This section follows a search for the biaxial strain in the (0001) plane at which the Poisson's ratio of GaN (wurtzite) equals 0.288 within 0.001, using PBEsol in Quantum ESPRESSO. Runs exist for -2.25, -1.5, -0.75 and 0 % and for no other settings, so the question has to be answered on this grid.

The first run, at 0 %, gives 0.263. Since the first run, made at the end of the range, gave a value that was too low, every setting that could raise it lies on the same side. We take −1.5 % next and find 0.280. A straight line through the last two runs reaches the target at about −2.21 %. The nearest setting available is −2.25 %, which gives 0.288. With this value inside the tolerance, the search is complete after three runs.

The table below lists every run described above, in the order in which it was made.

\begin{tabular}{lr}
\hline
strain (\%) & Poisson's ratio \\
\hline
0 & 0.263 \\
-1.5 & 0.280 \\
-2.25 & 0.288 \\
\hline
\end{tabular}